## Finding the share of Cu replaced by Au that gives Mn3Cu3Sn2 (Amm2) the wanted lattice parameter b

To find at which share of Cu replaced by Au the lattice parameter b of Mn3Cu3Sn2 (Amm2) comes to 6.3912 Å, within 0.0400 Å, we ran calculations with PBE in GPAW 26.7.0. Only the settings 0, 33.3, 66.7 and 100 % can be used for the calculations.

At 33.3 %, the first calculation gives 5.6676 Å. This is too low, and one run alone does not show which way to go, so a second run is made at 0 %. It gives 5.5828 Å. The last step went the wrong way, so the next run is at 66.7 %, on the other side. It gives 5.8239 Å.

The result moved toward the target but did not reach it. Continuing in the same direction, the run at 100 % gives 6.3997 Å. That result is close enough to 6.3912 Å, and the search stops. By interpolation between the runs, the setting for exactly 6.3912 Å is about 99.5 %.